### Looking through crystals of three elements for the right minimum direct gap

Using VASP 6.6.1 with revPBE+D3(BJ), I went through 9 crystals of three elements one at a time to find one with a minimum direct gap of 0.323 eV, within 0.050 eV. Structures: relaxed earlier with PBE+D3(BJ), then used as they were.

Each candidate's mean atomic mass is already available. The list:

| candidate | structure | mean atomic mass (u) |
|---|---|---|
| ZnGa2S4 | R-3m | 48 |
| Ga2TeSe | R3m | 87 |
| GaIn3Te4 | P3m1 | 116 |
| BaSnF4 | P4/nmm | 55 |
| Ga2SeS | P-6m2 | 63 |
| SiGeN2 | P3m1 | 32 |
| CdSbSe3 | C2/m | 94 |
| Ga3Te2Se | C2/m | 91 |
| Ga2TeSe | P3m1 | 87 |

Among crystals of three elements, a higher mean atomic mass has mostly gone with a smaller minimum direct gap in earlier results, so the search uses that as a guide. Candidate 1 is Ga2SeS, with a minimum direct gap of 1.135 eV. The result is above the target, so the next candidate should have a higher mean atomic mass. Ga2TeSe (R3m) has 87 u and comes out at 0.344 eV. This crystal fits the target of 0.323 eV. The search ends here.